This experiment searches 10 crystals that contain lead for a minimum direct gap of 4.202 eV, with a tolerance of 0.200 eV. The minimum direct gap of each candidate is obtained separately with HSE06 in VASP 6.6.1. Geometries were taken from a prior relaxation with r2SCAN.

For each candidate the mean atomic mass is known in advance. The table gives these values.

```
candidate   structure  mean atomic mass (u)
Cu2PbO2          C2/c                  73.3
PbF3            Fm-3m                  66.0
CdPbSeS          Pmm2                 107.7
BaZr2PbO6      P4/mmm                  62.3
TiPbN2         P4/nmm                  70.8
Rb2PbCl6        Fm-3m                  65.6
TiSnPb2O6        P4mm                  67.7
TlPbI3           Pnma                 158.5
Sn3PbTe4        Pm-3m                 134.2
Hg4PbTe4Se        R3m                 159.9
```

For crystals that contain lead, previous results show that the minimum direct gap is mostly smaller where the mean atomic mass is higher. The next candidate is chosen with this in mind.

Sn3PbTe4 is calculated first, giving a minimum direct gap of 0.250 eV. Below target. Next: BaZr2PbO6, lower mean atomic mass (62.3 u). Result: 4.822 eV. Linear estimate from the last two results: a mean atomic mass of about 72.1 u. The closest candidate left is Cu2PbO2, at 73.3 u, which gives 1.708 eV. On a linear estimate the target corresponds to a mean atomic mass of about 64.5 u. Among those left, Rb2PbCl6 lies closest with 65.6 u. Its result is 2.401 eV. Search concluded without a match. On the results so far and the selection rule, the sought crystal should have a mean atomic mass between 62.3 u and 65.6 u, yet none of the remaining candidates falls within that interval. The closest value obtained was that of BaZr2PbO6, at 4.822 eV.